# Reaching a target volume per atom in Li6BrClO2 (P4/mmm) by varying the biaxial strain in the (001) plane

We want the biaxial strain in the (001) plane at which Li6BrClO2 (P4/mmm) has a volume per atom of 12.39 Å³. A deviation of up to 0.03 Å³ is acceptable. The calculations use MACE-MPA-0 in MACE 0.3.16. Runs are available only at -2, -1, 0, +1 and +2 %.

The starting point is -1 %. There the value is 12.26 Å³. So far the value is too low. We know that stretching a crystal usually gives it more volume. The search therefore moves to +1 %. The result is 12.57 Å³. Draw a straight line through the last two results. It meets the target near -0.2 %. We run the nearest setting, 0 %, and get 12.41 Å³. The result is close enough to 12.39 Å³. The search is complete after three runs.